## YS (rock salt): steering its volume per atom with the share of Y replaced by Pb

We look for the share of Y replaced by Pb that gives YS (rock salt) a volume per atom of 24.594 Å³, within 0.300 Å³, using PBEsol calculations in VASP 6.6.1. The available runs cover 0, 25, 50, 75 and 100 % and nothing in between.

Starting from 0 %, the calculation gives 20.322 Å³. The search began at one boundary of the settings, where the value proved too low. Moving to the only side left, it tries 50 % and finds 23.091 Å³. A straight line through the last two runs reaches the target at about 77 %. The nearest available setting is 75 %, which gives 24.579 Å³. This result falls inside the tolerance, and the search stops here.